Runs with PBE0+D3(BJ)-ATM in the unnamed plane-wave code are used to find a crystal with a band gap of 5.69 eV, within 0.10 eV. There are 9 crystals that contain oxygen to choose from, and they are calculated one at a time. Before these calculations, all structures were relaxed with r2SCAN. Each candidate appears below with its known mean atomic mass.

```
candidate          mean atomic mass (u)
SnSiO4 (P6_3mc)                      35
Zr4TiO10 (Immm)                      38
NbVO5 (Cm)                           32
Zr4GeO10 (Immm)                      40
Mg4HfSiO8 (F-43m)                    31
Zr2NbVO8 (I-4)                       38
Hf2NbVO8 (I-4)                       52
SiGeO4 (P6_3mc)                      27
SiO2 (I4/mmm)                        20
```

Within crystals that contain oxygen, the band gap is mostly smaller where the mean atomic mass is higher. This rule from earlier results directs the search.

1. The first run is for Zr4GeO10. It gives 3.44 eV.
2. This result is too low. A crystal with a lower mean atomic mass is therefore next. This is Mg4HfSiO8, with a mean atomic mass of 31 u. It gives 6.88 eV.
3. The straight line through the last two results points to a mean atomic mass of about 34 u. The next candidate is SnSiO4, at 35 u. Its value is 5.69 eV.

The target of 5.69 eV is reached within the tolerance. This crystal is the answer, found after three runs.